**Locating a specified elastic constant C11 among crystals of space group P-6m2 that contain antimony**

The task is to find which of 13 crystals of space group P-6m2 that contain antimony has an elastic constant C11 of 218.67 GPa, within 7.00 GPa. The elastic constant C11 is calculated for one candidate at a time with PET-OMAD-S in UPET 0.3.1. For each candidate, the volume per atom is already known from earlier calculations:

| candidate | volume per atom (Å³) |
|---|---|
| Cu2BiSb | 19.767 |
| Sn2SbCl | 29.438 |
| In2Bi3Sb | 30.649 |
| Mo2SbAs | 17.314 |
| Ba2Cu2SbP | 25.437 |
| Al4SbPS3 | 20.384 |
| Mg6GaSb | 21.404 |
| ScAl2Sb3 | 23.510 |
| Sn2SbI | 32.690 |
| In2SbP3 | 21.121 |
| LaSb2As3 | 25.846 |
| Sn2SbBr | 30.836 |
| LaRu3SiSb | 18.013 |

In crystals of space group P-6m2 that contain antimony, the elastic constant C11 is mostly lower when the volume per atom is larger, as earlier results show. The search uses this trend to pick candidates.

1. First calculated is LaSb2As3. Its elastic constant C11 comes out as 79.26 GPa.
2. To raise the result, the search moves to a smaller volume per atom, choosing Mo2SbAs (17.314 Å³). Its result is 222.60 GPa.

The result is close enough to the target, and the search stops at this crystal.